Finding a target mean nearest-neighbour distance among crystals of space group Pm

I looked among 13 crystals of space group Pm for a mean nearest-neighbour distance of 2.20 Å, within 0.02 Å. The mean nearest-neighbour distance was calculated for one candidate after another, with PBE in VASP 6.6.1. For all candidates, the mean atomic mass was known beforehand. It is listed here.

\begin{tabular}{lr}
\hline
candidate & mean atomic mass (u) \\
\hline
Ni2Pd2PtSi3 & 76.20 \\
Na2AsH2I & 41.64 \\
ZrHf3Ti2N6 & 67.21 \\
AlGaIn8As8P2 & 83.83 \\
Si3Ge2C & 40.25 \\
CoPt2IrSi4 & 94.21 \\
Ga4In2Sb4AsP & 91.79 \\
Mg3Zn5S8 & 41.02 \\
Al4AsP3 & 34.47 \\
ZrHfTi2Mo2N6 & 53.45 \\
PtIrRu2Si4 & 87.72 \\
Si5GeP4N4 & 28.07 \\
Zn4Hg4Te4SeS3 & 109.34 \\
\hline
\end{tabular}

I relied on a trend seen in earlier results for crystals of space group Pm: where the mean atomic mass is higher, the mean nearest-neighbour distance is mostly larger as well.

A first run for CoPt2IrSi4 gives 2.38 Å. The result lies above the target, so the next candidate was ZrHf3Ti2N6, with a lower mean atomic mass of 67.21 u. Its result is 2.20 Å. This crystal meets the target of 2.20 Å, and I ended the search here.